Which biaxial strain in the (100) plane yields the wanted band gap for Sb2Se3 (Pnma)

The band gap of Sb2Se3 (Pnma) should come to 0.755 eV, within 0.007 eV. The biaxial strain in the (100) plane that achieves this is sought with optB88-vdW in VASP. The crystal structures were relaxed beforehand with HSE06+D3. The available settings are -3, -2, -1 and 0 %, and nothing in between can be run.

At 0 %, the first result is 0.894 eV. Already at an end of the range, the first run gave a value that is too high. That leaves settings on one side only. Next is −1 %, which gives 0.865 eV. That step moved toward the target, not far enough. A run at −3 % yields 0.751 eV. That is within the tolerance of the target, so the search ends. By interpolation between runs, about −2.93 % would give exactly 0.755 eV.